Goal of this workflow: a mean nearest-neighbour distance of 2.476 Å (within 0.001 Å) for AuSbPBr (P3m1), reached by adjusting the pressure. Each run is an r2SCAN+D4 calculation in VASP. The settings available for a run are 0, 0.5, 1 and 2 GPa, and nothing in between.

We start at 0 GPa and get 2.496 Å. Running 1 GPa next gives 2.485 Å. This setting was chosen because the value was too high and pressure usually brings the atoms closer together.

A straight line through the last two runs reaches the target at about 1.82 GPa. The nearest available setting is 2 GPa, which gives 2.476 Å. So 2 GPa is the setting we were looking for, with a value of 2.476 Å, found in three runs.